Among 15 crystals of space group P-3m1, which has a band gap of 1.2 eV? We accept a deviation of 0.2 eV. The band gap comes from PBE calculations in FLEUR, one candidate at a time. The mean atomic mass of every candidate is known in advance. It is listed below.

```
candidate  mean atomic mass (u)
Tl2SnF6                      71
Ag3IBr2                     102
Sn2PbTe3                    138
AlGa2N3                      35
Ta5MoC6                      89
Ni2TeSe                      81
Fe5Pt                        79
Lu2ScCd9                    117
BaMg2Bi2                    121
NaLiV2O4                     24
BaMg2P2                      50
Co2RuSi6                     43
K5LiF6                       26
CuAuSb2                     126
RbLi2Au3                    115
```

Earlier results for crystals of space group P-3m1 link the two properties: a higher mean atomic mass usually means a smaller band gap. We use this to choose.

1. The first candidate is K5LiF6. Its band gap comes out as 5.9 eV.
2. That is too high. So we take a crystal with a higher mean atomic mass: CuAuSb2, at 126 u. It gives 0.0 eV.
3. With a straight line through the last two results, we expect the target near a mean atomic mass of 106 u. We take Ag3IBr2 (102 u) and get 0.6 eV.
4. The last two results, joined by a straight line, point to a mean atomic mass of about 78 u. Nearest among the remaining crystals is Fe5Pt, with 79 u. Its result is 0.0 eV.
5. Fe5Pt breaks the rule, since its result moved away from the target. The mean atomic mass alone does not decide. We continue. Since the value is too low, the next candidate has a lower mean atomic mass. That is BaMg2P2, with 50 u. Its result is 1.2 eV.

That matches the target of 1.2 eV. The search ends here.